# Finding the strain along [010] under uniaxial stress that gives Co7Cu3 (Amm2) its desired transverse strain

Calculations with PET-OMat-S, performed in UPET, are used to locate the strain along [010] under uniaxial stress at which Co7Cu3 (Amm2) has a transverse strain of 0.279 %, within 0.060 %. Within this study, a crystal can be computed at -2, -1, +1 and +2 % only.

At -2 %, the starting point, the calculation returns 0.591 %.
It is well established that a crystal that is stretched in one direction usually shrinks across it. As the current result was too high, the setting -1 % was the sensible next choice, and it returned 0.296 %.
The value is acceptably close to 0.279 %, and no further runs are required.